# Volume per atom of SrSnS3 (R3m) as a function of pressure

At which pressure does SrSnS3 (R3m) reach a volume per atom of 23.0 Å³, to within 0.1 Å³? This is settled by rev-vdW-DF2 calculations run in CP2K. Only 0, 1.5, 3, 4.5 and 6 GPa are available as settings for the runs.

Run 1, at 0 GPa, comes out at 24.8 Å³. With the value too high and the fact that pressure lowers the volume per atom, 3 GPa is the next setting to run. It yields 23.5 Å³. Fitting a straight line to the last pair of runs points to about 4.2 GPa. At 4.5 GPa, the nearest setting on offer, the result is 23.0 Å³. Close enough to 23.0 Å³. Done after three runs.